We search 12 crystals of space group P-4m2 for a transverse speed of sound of 1.3 km/s, allowing a deviation of 0.1 km/s. The calculations, one candidate at a time, use PBEsol in VASP. To guide the choice, the table below lists the mean atomic mass of each candidate, which is already known.

| candidate | mean atomic mass (u) |
|---|---|
| CdHgS2 | 94.28 |
| Cd2TeSe | 107.85 |
| HgCdSe2 | 117.74 |
| Zn2TeSe | 84.33 |
| YInN2 | 57.94 |
| B2SbP | 43.59 |
| ZnCuS2 | 48.26 |
| Hg4TeS3 | 128.27 |
| SiGe3 | 61.49 |
| Hg2TeSe | 151.94 |
| Mg2Cu2SnSb | 69.36 |
| Cu2ICl | 72.36 |

Earlier results for crystals of space group P-4m2 show that those with a higher mean atomic mass mostly have a lower transverse speed of sound, and we use this to guide the choice of candidates. We start with YInN2, whose transverse speed of sound comes out as 2.4 km/s. Since we are above the target, the next candidate should have a higher mean atomic mass. We choose Zn2TeSe, whose mean atomic mass is 84.33 u, and get 2.1 km/s. The result lies above the target. Following the rule of thumb, we pick a crystal whose mean atomic mass is higher, namely Cd2TeSe (107.85 u), and obtain 1.6 km/s. A straight line through the last two results puts the target at a mean atomic mass of about 121.96 u. Nearest remaining: HgCdSe2 (117.74 u), which gives 1.5 km/s. A straight line through the last two results puts the target at a mean atomic mass of about 137.52 u. Of the candidates left, Hg4TeS3 is closest, at 128.27 u. It gives 1.3 km/s. This matches the target of 1.3 km/s, so the search stops after five runs.